### Which strain along [110] under uniaxial stress gives CdS (zinc blende) the minimum direct gap we want

The task is to find the strain along [110] under uniaxial stress at which CdS (zinc blende) has a minimum direct gap of 2.54 eV, within 0.01 eV. I use PBE0 calculations in Quantum ESPRESSO for it. Before these calculations, HSE06 serves to relax the crystal structures. The available runs cover 0, +1, +2 and +3 %, with nothing in between.

My first run is at 0 %. It gives 2.63 eV. The first run was made at an extreme of the available settings, and the value obtained was too high. Only the settings on one side therefore remain, and +2 % is taken next. It gives 2.57 eV. Drawing a straight line through the last two results, I expect the target near +3.0 %. I run the nearest available setting, +3 %, and get 2.54 eV. It falls within the tolerance, which ends the search after three runs.